Of 13 crystals of three elements, one is sought whose minimum direct gap is 0.79 eV, within 0.10 eV. Runs use PBE in GPAW 26.7.0 with local orbitals, one candidate after another.

The candidates, with their known mean atomic mass:

```
candidate  structure  mean atomic mass (u)
Ti2SnO6         C222                  34.5
Ta3NbO10          Pm                  56.8
ZrHfO4          Cmmm                  55.6
TaNbO5          I4mm                  50.6
MgHgSe2         P3m1                  95.7
Bi3AsO7          P-1                  74.0
Y2ZrO5          Cmcm                  43.6
Mg2TeS         P-4m2                  52.1
SnSiO4            C2                  35.1
Zn5Te3Se2         Cm                  86.8
Hf3SnO8         Amm2                  65.2
CoAsP           P2_1                  54.9
SnPb2Te4        Ama2                 149.1
```

For crystals of three elements, earlier results link a higher mean atomic mass with a smaller minimum direct gap in most cases. That trend steers the choice of candidate. First candidate: SnSiO4. It gives 2.95 eV. Since the value is too high, Zn5Te3Se2 is chosen for its higher mean atomic mass of 86.8 u. Its result is 0.91 eV. A straight line through the two latest results meets the target at a mean atomic mass of about 89.8 u. MgHgSe2 (95.7 u) is the nearest still untried, and it gives 0.23 eV. The search ended without a match. The results so far and the rule guiding the search put the mean atomic mass of the wanted crystal between 86.8 u and 95.7 u. No untried candidate falls in that range. The closest result was that of Zn5Te3Se2, at 0.91 eV.